Screening crystals of space group C2 for a target minimum direct gap

We look for a crystal with a minimum direct gap of 5.24 eV, within 0.20 eV, among 12 crystals of space group C2. Each candidate is calculated separately with r2SCAN, using GPAW. The geometries of the crystals come from an earlier relaxation with PBEsol.

Each candidate's mean atomic mass, which is already available, is given in the table below.

| candidate | mean atomic mass (u) |
|---|---|
| ScInSi2O7 | 29.81 |
| LiScAs2O7 | 28.52 |
| Si3TeO8 | 28.32 |
| SiGe2SnO8 | 35.00 |
| ZrSnO4 | 45.66 |
| KInP2O7 | 29.81 |
| LiGaAs2O7 | 30.77 |
| WSi3O8 | 33.01 |
| In2Cu2SeS3 | 66.49 |
| Ga2In4As5P | 83.69 |
| Si3CO8 | 18.69 |
| HfSi2O6 | 36.74 |

The search is guided by a trend seen in earlier results for crystals of space group C2, where a higher mean atomic mass mostly comes with a smaller minimum direct gap. For Ga2In4As5P, the first candidate, the result is 0.38 eV. Since the last result is too low, HfSi2O6 is chosen next for its lower mean atomic mass of 36.74 u. The calculation gives 6.01 eV. A straight line through the last two results puts the target at a mean atomic mass of about 43.16 u. Of the crystals left, ZrSnO4 comes nearest (45.66 u), and it gives 3.31 eV. What the results and the search rule suggest is a crystal with a mean atomic mass from 36.74 u to 45.66 u. No candidate that has not yet been tried lies in that interval. The search is therefore closed after three runs without a match, and the closest value reached was that of HfSi2O6, at 6.01 eV.